The search asks which of 10 crystals of space group Pm has a density of 4.4 g/cm³, within 0.3 g/cm³. The density is calculated with PBEsol in CP2K 2026.2, one candidate at a time. The following table lists the candidates together with their mean atomic masses, which were available beforehand.

| candidate | mean atomic mass (u) |
|---|---|
| HfNiRu2Si4 | 69.0 |
| Cd4SeS3 | 78.1 |
| Al2In4B2Sb3As5 | 79.7 |
| Si3Ge3N8 | 29.6 |
| Pt8Si7Ge | 114.4 |
| PdPt2IrSi4 | 100.1 |
| ZrHfTiPb3O9 | 72.2 |
| NiPtSiGe | 88.6 |
| Si4GeSn3 | 67.6 |
| Zr2TiTaSi4 | 65.5 |

For crystals of space group Pm, earlier results show that the mean atomic mass and the density mostly rise together, with a higher mean atomic mass usually meaning a higher density. This pattern guided which candidates were tried.

1. For Zr2TiTaSi4, the first crystal tried, the result is 6.7 g/cm³.
2. Since the value lies above the target, the search moves to a lower mean atomic mass and takes Si3Ge3N8 (29.6 u), which yields 4.2 g/cm³.

This crystal is therefore the one the search was looking for, found after two runs.